The question addressed here is which of 12 crystals of four elements reaches a shear modulus of 25 GPa, allowing a deviation of 3 GPa. Candidates were calculated singly with SevenNet-0 in SevenNet. For each candidate, the volume per atom has already been calculated. These values are collected below.

| candidate | structure | volume per atom (Å³) |
|---|---|---|
| CsRb3I2Br2 | I4/mmm | 50.349 |
| Mg2SiSnO6 | R3 | 10.365 |
| Al4SiSnO10 | Amm2 | 10.393 |
| Zn2SiGeN4 | Pc | 11.135 |
| ZnAlGaSe4 | I-4 | 25.021 |
| BaSr2Nb3O9 | P4/mmm | 13.891 |
| ZnIn4CdO8 | F-43m | 13.899 |
| Sn4BiSb3O14 | R-3m | 13.724 |
| Sr6SeCN2 | P4/mmm | 26.011 |
| Sr2HfPbO6 | Fm-3m | 14.934 |
| NbVSn2O8 | Immm | 12.118 |
| Al2GeSnO6 | R3 | 10.495 |

In earlier results for crystals of four elements, crystals with a larger volume per atom have mostly shown a lower shear modulus. This observation is used to choose among the candidates. The first candidate is Zn2SiGeN4, whose shear modulus comes out as 92 GPa. The next candidate is CsRb3I2Br2, selected for its larger volume per atom of 50.349 Å³, since the previous value was too high. Its result is 3 GPa. As the result falls short of the target, the search moves to a smaller volume per atom. The next candidate, Sr6SeCN2 (26.011 Å³), yields 26 GPa. Since the value is within the tolerance, this crystal is identified as the one sought, and no further candidates need to be examined.